## Matching a target electron affinity within a set of films that contain barium

Using SIESTA with PBE, we go through 13 films that contain barium, one at a time, to find an electron affinity of 2.85 eV within 0.10 eV. The crystal structures were relaxed beforehand with PBEsol. The table below lists the band gap for every candidate, taken from earlier calculations.

\begin{tabular}{lrrr}
\hline
candidate & crystal structure & film & band gap (eV) \\
\hline
BaSrHf2O6(100) & I-42m & 8.7 Å & 3.668 \\
BaCSNCl(010) & P2\_1/m & 4.6 Å & 4.334 \\
BaHfTe3(100) & Pnma & 4.0 Å & 0.286 \\
Ba2LaTaO6(010) & C2/m & 12.1 Å & 2.812 \\
Ba3In2O6(101) & I4/mmm & 4.1 Å & 1.259 \\
BaSrPI(11-20) & R3m & 6.9 Å & 0.837 \\
BaP2C(10-10) & R-3m & 9.0 Å & 0.909 \\
BaTe(110) & rock salt & 4.9 Å & 2.982 \\
BaLa2ZrO6(001) & P2\_1/c & 12.0 Å & 2.970 \\
BaSrZn2S2O2(010) & Amm2 & 3.9 Å & 3.219 \\
Ba2Bi2Se3O2(010) & C2/m & 8.3 Å & 1.543 \\
Ba2LaNbO6(010) & C2/m & 9.1 Å & 2.276 \\
BaZrS3(001) & Pnma & 13.9 Å & 0.937 \\
\hline
\end{tabular}

Earlier results give us a hint for films that contain barium. Those whose band gap is larger mostly have an electron affinity that is smaller, so we pick candidates with that in mind.

First up is Ba2LaTaO6(010). Its electron affinity is 1.75 eV. That is too low, so the next candidate should have a smaller band gap: Ba2Bi2Se3O2(010), with 1.543 eV. It gives 2.67 eV. Linear estimate from the last two results: a band gap of about 1.295 eV. The nearest remaining candidate is Ba3In2O6(101), with 1.259 eV, and it gives 2.81 eV. This is close enough, so the search ends with this crystal after three runs.